## Screening films that contain hafnium for a given density of states near the Fermi level

This section describes a search among 12 films that contain hafnium for a density of states near the Fermi level of 1.24 states/eV per atom, within a tolerance of 0.05 states/eV per atom. Each candidate was calculated in turn with PBEsol as implemented in VASP 6.6.1. From earlier calculations, the mean nearest-neighbour distance of each candidate is known. We list these values here.

| candidate | crystal structure | film | mean nearest-neighbour distance (Å) |
|---|---|---|---|
| HfNb3N4(10-10) | – | 10 Å, Hf at the surface | 2.1583 |
| ZrHf2Si3(100) | – | 10 Å, Zr at the surface | 2.5438 |
| Zr2HfTiN2(010) | Amm2 | 3.8 Å | 2.1285 |
| LuZrHf2(11-20) | P-6m2 | 6.4 Å | 3.0080 |
| Hf2Ag(001) | I4/mmm | 5.9 Å | 2.9157 |
| ZrHfN2(010) | C2/m | 6.3 Å | 2.1282 |
| Hf3ZnGe2(101) | – | 8 Å, Zn at the surface | 2.6781 |
| Hf3Ti2Ta4(100) | – | 7 Å, Ta at the surface | 2.8172 |
| HfBe2(11-20) | P6/mmm | 5.6 Å | 2.3050 |
| HfIn(010) | Pnma | 8.2 Å | 2.8738 |
| Hf2CN(010) | Pmmn | 9.1 Å | 2.1911 |
| Hf2ZnRe(110) | Heusler | 6.9 Å | 2.7513 |

For films that contain hafnium, earlier results indicate that the density of states near the Fermi level is mostly higher where the mean nearest-neighbour distance is larger. The choice of candidates follows this trend.

1. We started with HfNb3N4(10-10), which gives 0.35 states/eV per atom.
2. This is too low, so the next candidate should have a larger mean nearest-neighbour distance. We chose Hf2ZnRe(110), with a mean nearest-neighbour distance of 2.7513 Å, which gives 0.70 states/eV per atom.
3. This is below the target, so we turned to LuZrHf2(11-20), whose mean nearest-neighbour distance of 3.0080 Å is larger. Its result is 1.23 states/eV per atom.

This crystal is the one we were looking for, and the search ends here.